# Tuning the volume per atom of Cu5AgSn2 (Pmm2) by biaxial strain in the (001) plane

For Cu5AgSn2 (Pmm2), the volume per atom depends on the biaxial strain in the (001) plane. Using PET-OMAD-S in UPET 0.3.1, we search for the biaxial strain in the (001) plane that gives 14.52 Å³, within 0.02 Å³. Consider only -1.6, -0.8, 0, +0.8 and +1.6 %, since runs at any other setting are not possible here.

The run at 0 % returns 14.58 Å³. The current result is too high. It is known that stretching a crystal usually gives it more volume. The search therefore moves to −1.6 %, which gives 14.44 Å³. The line through the two most recent results meets the target at roughly −0.69 %. Rounded to an available setting, this is −0.8 %, giving 14.51 Å³. The tolerance is satisfied, and the search is complete.

The runs described above are listed below in the order in which they were made.

| strain (%) | volume per atom (Å³) |
|---|---|
| 0 | 14.58 |
| −1.6 | 14.44 |
| −0.8 | 14.51 |